Finding the pressure at which BaScIr6Si4 (P6/mmm) reaches a target density

For BaScIr6Si4 (P6/mmm), we look for the pressure that gives a density of 12.361 g/cm³ within 0.030 g/cm³. Each run is a calculation with PBEsol in VASP. Each run must use one of the following settings: 0, 3, 6 and 12 GPa.

The run at 12 GPa serves as a starting point and gives 12.849 g/cm³.

The value obtained so far is too high. Since pressure raises the density, the next run uses 3 GPa, which gives 12.369 g/cm³.

The result falls within the tolerance, and the search stops after two runs.